Searching crystals of three elements for a target effective hole mass

Among 13 crystals of three elements, we seek one with an effective hole mass of 0.403 mₑ within 0.030 mₑ. The calculations use vdW-DF-cx as implemented in SIESTA 5.4.2, one candidate at a time. The crystal structures were relaxed beforehand with PBE+D3(BJ). The table gives the band gap of the candidates, taken from earlier calculations.

| candidate | band gap (eV) |
|---|---|
| Ti2Sn3S10 (C2/m) | 0.4 |
| CdPbTe2 (R3m) | 0.7 |
| Hf3Se2S4 (Cm) | 0.6 |
| AlInS3 (Cm) | 1.0 |
| Hf3SeS5 (Cm) | 0.7 |
| InSbI6 (R3) | 1.3 |
| ScSbI6 (R3) | 2.1 |
| In2SeS (Cm) | 0.5 |
| Ga3Se3N (P-62m) | 1.3 |
| ZrHfS4 (P2/m) | 0.6 |
| AlInSe3 (Cm) | 0.5 |
| SbAsI6 (R3) | 1.9 |
| WTeSe (P-6m2) | 0.6 |

Earlier results for crystals of three elements show that a larger band gap mostly goes with a larger effective hole mass. This trend guides the choice of candidates. Our first candidate, Hf3Se2S4, yields 0.302 mₑ. This falls short of the target. The next candidate has a larger band gap. We choose CdPbTe2, with 0.7 eV, which yields 0.386 mₑ. The target, 0.403 mₑ, is thus met by this crystal. In total the search took two runs.